## Search for a prescribed density among crystals that contain silver

PBE calculations in VASP, one candidate at a time, are used to find which of 12 crystals that contain silver reaches a density of 4.587 g/cm³ within 0.200 g/cm³.

For guidance, the mean atomic mass of each candidate is listed:

```
candidate                   mean atomic mass (u)
NbAgCl3 (cubic perovskite)                    61
Na4AgS3 (P4/mmm)                              37
Na4AgS3 (R-3m)                                37
ZrGa3Ag (Pm-3m)                               82
AgPtBr5 (P4/mmm)                             100
Ag4W3 (Pm-3m)                                140
Zr4Ag (P-6m2)                                 95
Ag2SiAs2 (P6/mmm)                             79
Ag2BiO2 (Immm)                                91
CsAg2 (cubic Laves)                          116
InAg9Te8Se2 (P1)                             113
Ag3O4 (Pm-3m)                                 55
```

Guided by earlier results, in which crystals that contain silver with a higher mean atomic mass mostly show a higher density, the search proceeds accordingly.

Ag2BiO2 is tried first, with a density of 8.531 g/cm³. The result exceeds the target. Next is Na4AgS3 (P4/mmm), with a lower mean atomic mass of 37 u, which yields 1.978 g/cm³. The value is too low. NbAgCl3, with a higher mean atomic mass (61 u), gives 4.135 g/cm³. Too low. A higher mean atomic mass is needed, so Ag2SiAs2 (mean atomic mass 79 u) is calculated, giving 4.474 g/cm³. This crystal is the one sought, and the search ends.